Minimum direct gap of GaInAsP (Pmm2) as a function of strain along [001] under uniaxial stress

Task: find the strain along [001] under uniaxial stress at which GaInAsP (Pmm2) has a minimum direct gap of 0.34 eV, give or take 0.01 eV. Each run uses PBEsol in VASP 6.6.1. Calculations can be run at -3.6, -2.4, -1.2 and 0 %, and at no other setting.

To begin, we take 0 %. This yields 0.26 eV.

Starting at an extreme setting gave a value that was too low. Only one direction is now open. The next run uses -2.4 % and returns 0.34 eV. At -2.4 % the result, 0.34 eV, is on target. We stop here, after two runs.